Which of 13 crystals that contain aluminium has an electron mean free path at 300 K of 7.45 nm, within 0.60 nm? Electron mean free path at 300 K is calculated one candidate at a time with PBEsol in the unnamed code.

Drude plasma energy for each candidate, from earlier calculations:

\begin{tabular}{lrr}
\hline
candidate & structure & Drude plasma energy (eV) \\
\hline
Al3CuPt & P3m1 & 5.38 \\
BaAlSi & P-6m2 & 3.44 \\
LaAl4 & I4/mmm & 5.13 \\
TiTaAl4 & Amm2 & 4.44 \\
NbAlCuRh & P4mm & 5.04 \\
TiAl2Ni & P4/mmm & 4.31 \\
Al3PtRu2 & P4/mmm & 5.44 \\
AlCuAg & half-Heusler & 9.20 \\
AlRh2W & P4/mmm & 5.27 \\
Al2PtMo & P4/mmm & 4.69 \\
Hf2Al3Pd & R-3m & 3.60 \\
Al2CuRu & P4/mmm & 5.61 \\
La3AlN & Pm-3m & 3.78 \\
\hline
\end{tabular}

For crystals that contain aluminium, earlier results link a higher Drude plasma energy mostly to a longer electron mean free path at 300 K, which guides the next choice.

The first candidate, Al2PtMo, gives 6.72 nm. That is too low, so the next candidate has a higher Drude plasma energy: NbAlCuRh, with 5.04 eV. It gives 5.30 nm. The result for NbAlCuRh goes the wrong way. Drude plasma energy does not decide everything. Search goes on. To bring the value up, the next pick had a higher Drude plasma energy. It was Al2CuRu, whose Drude plasma energy was 5.61 eV, and the result was 15.46 nm. The last two results, joined by a straight line, reach the target at a Drude plasma energy of approximately 5.16 eV. The next candidate is therefore LaAl4 (5.13 eV), giving 7.10 nm. This crystal meets the target of 7.45 nm within tolerance. Search ends.